To find where the band gap of Mg2ZnO3 (C2/m) comes to 2.758 eV, within 0.005 eV, we vary the biaxial strain in the (001) plane and calculate each setting with PBE+D3 in CP2K. We take the structures as relaxed with PBEsol and do not relax them again. We can compute the crystal only at -3, -2, -1 and 0 %.

At -2 %, the calculation returns 2.826 eV.

This exceeds the target. A second setting, 0 %, tells us more: it gives 2.758 eV.

That meets the target of 2.758 eV within the tolerance, so no further runs are needed.